The effective hole mass of 9 crystals of space group I-4m2 is calculated one by one with HSE06 in VASP until one comes to 2.70 mₑ within 0.10 mₑ.

Known minimum direct gap of the candidates, from earlier calculations:

| candidate | minimum direct gap (eV) |
|---|---|
| KLiHgTe2 | 1.3 |
| Al2AgAsSe2 | 1.9 |
| KLiMgTe2 | 3.2 |
| Al3As2P | 2.5 |
| SiGeSn2O8 | 3.7 |
| KLiCdTe2 | 2.2 |
| Sc2AgAsSe2 | 2.4 |
| In3As2P | 0.7 |
| In2AgAsSe2 | 0.6 |

Within crystals of space group I-4m2, earlier data link a larger minimum direct gap with a larger effective hole mass in most cases. This guides the choice, and the rule is not applied beyond crystals of space group I-4m2.

A first calculation for KLiCdTe2 yields 0.61 mₑ. Below target, so a larger minimum direct gap is needed. KLiMgTe2, at 3.2 eV, gives 0.68 mₑ. The result falls short of the target. Next is SiGeSn2O8, whose minimum direct gap is larger at 3.7 eV, and it gives 3.03 mₑ. No untried candidate has a minimum direct gap between 3.2 eV and 3.7 eV, the interval indicated by the search rule and the results obtained. The search stopped after three runs. Closest value: 3.03 mₑ, for SiGeSn2O8.